Using SevenNet with SevenNet-0, candidates from 12 crystals that contain germanium are calculated one by one until one has a formation energy of -1.872 eV/atom within 0.090 eV/atom.

Earlier calculations give the volume per atom of each candidate:

```json
[
  {"candidate": "Si3Ge8Sn3 (Cm)", "volume per atom (Å³)": 25.3},
  {"candidate": "CeGeO4 (I4_1/a)", "volume per atom (Å³)": 12.4},
  {"candidate": "CoNiSi3Ge (R3m)", "volume per atom (Å³)": 13.6},
  {"candidate": "MgZnGe2O6 (R3)", "volume per atom (Å³)": 10.2},
  {"candidate": "SrGeTeSe6 (P312)", "volume per atom (Å³)": 29.8},
  {"candidate": "HfSiGePbO8 (P-1)", "volume per atom (Å³)": 11.1},
  {"candidate": "ZrTiGe2O6 (I4mm)", "volume per atom (Å³)": 13.6},
  {"candidate": "PdRuGe (P4/nmm)", "volume per atom (Å³)": 15.3},
  {"candidate": "Rh2SiGe (Pmc2_1)", "volume per atom (Å³)": 14.7},
  {"candidate": "Pd4Si3Ge (R3)", "volume per atom (Å³)": 15.0},
  {"candidate": "Al2Ge2O7 (C2/c)", "volume per atom (Å³)": 11.9},
  {"candidate": "Hf2SiGeO8 (P2/m)", "volume per atom (Å³)": 10.7}
]
```

Earlier results for crystals that contain germanium show that those with a larger volume per atom mostly have a higher formation energy. This guides the choice. For Si3Ge8Sn3, the first candidate, the formation energy is 0.047 eV/atom. Since the result exceeds the target, Rh2SiGe follows, with a smaller volume per atom of 14.7 Å³, and yields -0.689 eV/atom. Above target, so the search moves to a smaller volume per atom: MgZnGe2O6 at 10.2 Å³ gives -1.880 eV/atom. That matches the target of -1.872 eV/atom, so this is the crystal the search was looking for. Total: three runs.